Goal: find the biaxial strain in the (0001) plane at which LaLuSO2 (P3m1) has a volume per atom of 21.39 Å³, give or take 0.03 Å³. Method: SevenNet-l3i5 in SevenNet. The runs are limited to the following settings: -1.5, -0.75, 0, +0.75 and +1.5 %.

Starting at 0 % gives 21.56 Å³.

The value so far is too high. Since stretching a crystal usually gives it more volume, the next run goes to -0.75 %, which gives 21.40 Å³.

Done. At -0.75 % the result is 21.40 Å³, within range of 21.39 Å³, after two runs.